I search for the biaxial strain in the (10-10) plane that gives Si9Ge5 (R3m) a mean nearest-neighbour distance of 2.3987 Å, within 0.0030 Å. The runs use Tersoff in LAMMPS. The available runs cover -3, -1.5, 0, +1.5 and +3 %, with nothing in between.

I start at 0 % and get 2.3728 Å. So far the value comes out too low. I choose +3 % next because stretching a crystal usually moves its atoms apart, and it gives 2.3969 Å. That result is close enough to 2.3987 Å, and the search ends after two runs.